For SiPbP2 (R3m), we search for the pressure that gives a lattice parameter c of 24.3334 Å within 0.0500 Å, using LDA in VASP. The data set contains runs at 0, 1, 2 and 3 GPa only.

At 0 GPa, the first calculation yields 25.3977 Å. The current value is too high, and pressure usually shortens the lattice parameters. The search therefore continues with 2 GPa, where it finds 24.5881 Å.

A linear estimate from the last two runs puts the target near 2.6 GPa. We run at 3 GPa, the closest setting available, and obtain 24.3489 Å. The target, 24.3334 Å, is reached within the tolerance, and the search stops.